## Which of the crystals of space group P3m1 that contain bismuth has the wanted bulk modulus

Among 10 crystals of space group P3m1 that contain bismuth, a crystal with a bulk modulus of 42.58 GPa, within 0.60 GPa, is sought. Each bulk modulus comes from a PBEsol calculation in the unnamed plane-wave code, done one candidate after another.

For the candidates, earlier calculations provide the formation energy listed here.

```
candidate	formation energy (eV/atom)
AlGa5BiAs5	-0.225
In3Bi2P	0.043
AlGaBi2	0.095
Ga2InBi2P	0.048
Al2InBiAs2	-0.128
Al2GaBiAs2	-0.154
AlGaBiAs	-0.080
Al2BiP	-0.115
AlGaBiP	-0.108
LaBiTe2F2	-1.788
```

Earlier results for crystals of space group P3m1 that contain bismuth show that those with a higher formation energy mostly have a lower bulk modulus, and this guides the choice.

AlGaBiAs is the first candidate. Its bulk modulus is 52.25 GPa. Too high. Next comes AlGaBi2, whose formation energy is higher at 0.095 eV/atom, and it gives 42.63 GPa. Here the result falls within the tolerance, identifying this crystal as the one looked for.